For Ti2InN (P6_3/mmc), the pressure required for a density of states near the Fermi level of 0.54 states/eV per atom within 0.01 states/eV per atom is located by successive PBEsol runs in VASP 6.6.1. Calculations are available only at the following settings: 0, 3, 6, 9 and 12 GPa.

The first run, at 0 GPa, gives 0.56 states/eV per atom.

With the first result, obtained at the end of the range, exceeding the target, the remaining candidates all lie on one side. 6 GPa follows and yields 0.50 states/eV per atom.

The linear estimate is 2.0 GPa. The nearest setting, 3 GPa, is calculated next and gives 0.53 states/eV per atom.

As this is within tolerance of the target value, no further runs are needed.

The table below lists every run in the sequence in which it was carried out.

```
pressure (GPa)  DOS within 0.2 eV of the Fermi level (states/eV per atom)
0                                                                    0.56
6                                                                    0.50
3                                                                    0.53
```